## How to find the strain along [001] under uniaxial stress that gives LaScPbO4 (I4mm) a wanted volume per atom

At which strain along [001] under uniaxial stress does the volume per atom of LaScPbO4 (I4mm) reach 14.63 Å³, within 0.01 Å³? We answer this with calculations using PBEsol in VASP. Runs are available at -1.5, 0, +1.5 and +3 % and at no other settings.

Our starting point is -1.5 %, which gives 14.52 Å³. The value so far is too low. We know that stretching a crystal usually gives it more volume, so the next setting to try is +1.5 %. It gives 14.58 Å³. Drawing a straight line through the last two results, we expect the target near +4.0 %. We run at +3 %, the closest setting we can use, and get 14.63 Å³. That result is close enough to 14.63 Å³, and we can stop.

To close this part, the following table gathers all the runs in the order they were carried out.

```
strain (%)	volume per atom (Å³)
-1.5	14.52
1.5	14.58
3	14.63
```